### Tuning the mean nearest-neighbour distance of AlIn2As2P (Cm) through the pressure

It is to be determined at which pressure a mean nearest-neighbour distance of 2.45 Å ± 0.01 Å is obtained for AlIn2As2P (Cm). PET-OMat-S calculations are run in UPET 0.3.1 for this. Runs can be performed at the following settings only: 0, 1.5, 3 and 4.5 GPa.

A first run at 0 GPa gives 2.49 Å. Because pressure usually brings the atoms closer together, a value that is too high indicates on which side the next setting should lie. The setting 3 GPa was taken and yielded 2.45 Å. This result is accepted, as it falls within the tolerance of the target. The search required two runs.